# How the biaxial strain in the (001) plane controls the mean nearest-neighbour distance of TaNbN2 (Pm)

Using PET-OMAD-S in UPET 0.3.1, we look for the biaxial strain in the (001) plane that brings the mean nearest-neighbour distance of TaNbN2 (Pm) to 2.1815 Å, within 0.0020 Å. Now, runs can be done at -2, -1, 0, +1 and +2 %, but not at any other setting.

The first run is at 0 %, and it comes out at 2.2050 Å. What we have so far is too high. Physics helps here: stretching a crystal usually moves its atoms apart. Following that, the next setting is -2 %, and it gives 2.1818 Å. This lands close enough to 2.1815 Å, so we are done after two runs.